This section follows a search for the biaxial strain in the (010) plane at which the density of AlInSbP (Pmm2) equals 4.489 g/cm³ within 0.009 g/cm³, using PBE in GPAW. The calculations can only be run at the following settings: -1.5, -0.75, 0, +0.75 and +1.5 %.

At 0 %, the starting point, the result is 4.396 g/cm³.

As stretching a crystal usually lowers its density, and the present value is too low, the search moves towards -0.75 %. With this setting we obtain 4.441 g/cm³.

From a straight line through the two latest points, the target should lie near -1.55 %. The closest setting available, -1.5 %, yields 4.486 g/cm³.

This agrees with the target within the tolerance, which concludes the search.